The task is to find the biaxial strain in the (0001) plane at which Fe5Si3 (P6_3/mcm) has a net spin moment per atom of 0.750 μB, within 0.007 μB. Calculations with PBEsol, run in VASP, provide the answer. The available runs cover -3.6, -2.4, -1.2 and 0 % and nothing in between.

A first run at -2.4 % returns 0.811 μB. The value is above the target. One point gives no direction, so we try 0 % next and get 0.891 μB. The last two results, joined by a straight line, suggest about -4.2 %. At -3.6 %, the nearest setting on offer, the value is 0.750 μB. This lies close enough to the target to end the search.